# Search among crystals of 5 elements for a target band gap

Which of 9 crystals of 5 elements has a band gap of 4.797 eV, within 0.200 eV? The search answers this by calculating one candidate at a time with revPBE+D3(BJ) in GPAW. Before these calculations, all structures were relaxed with PBE. The mean atomic mass is known for all candidates. The table lists it.

```
candidate     structure  mean atomic mass (u)
Ga2In2Sb2AsP         P1                  89.8
SrLi2MgP2O8         P-3                  22.6
CaLi2MgP2O8         P-3                  19.2
AlGa4Sb2AsP2         Cm                  68.6
Ga2In2SbAs2P         C2                  84.0
Ga2In4As4PN        C222                  78.6
BaLi2MgP2O8         P-3                  26.1
AlGa4Sb2As2P         Cm                  73.0
Li2MgPbP2O8         P-3                  31.1
```

For crystals of 5 elements, earlier results link mean atomic mass and band gap. A higher value of one mostly comes with a lower value of the other. The choice of candidates follows this.

1. Candidate 1 is AlGa4Sb2As2P, with a band gap of 0.292 eV.
2. The result is too low. So the search turns to a lower mean atomic mass. The choice is Li2MgPbP2O8, at 31.1 u. Its result is 4.922 eV.

This is within the tolerance. This crystal is the one sought.